The biaxial strain in the (001) plane at which NbW2Mo (P2/m) reaches a set density

This section looks for the biaxial strain in the (001) plane that gives NbW2Mo (P2/m) a density of 14.02 g/cm³, within 0.01 g/cm³. All runs use SevenNet-0 in SevenNet. Calculations are available only at -1, 0, +1 and +2 %.

A first calculation at 0 % yields 13.93 g/cm³. A result that is too low calls for a change of setting. The change is chosen because stretching a crystal usually lowers its density. -1 % is taken next. It yields 14.01 g/cm³. This value is close enough to the target. The search is complete.